## Search over biaxial strain in the (001) plane for a set volume per atom in CoPb2TeO6 (Fm-3m)

For CoPb2TeO6 (Fm-3m), the biaxial strain in the (001) plane is varied until the volume per atom comes within 0.020 Å³ of 13.515 Å³. All runs use PBE in VASP. No setting other than 0, +1, +2 and +3 % is open for a run.

The search starts at +2 %. The result there is 13.362 Å³. The last result was too low. The choice of the next setting follows from the fact that stretching a crystal usually gives it more volume. That setting is +3 %. It yields 13.517 Å³.

This is within the tolerance of the target. The search ends. By interpolation, exactly 13.515 Å³ corresponds to about +2.99 %.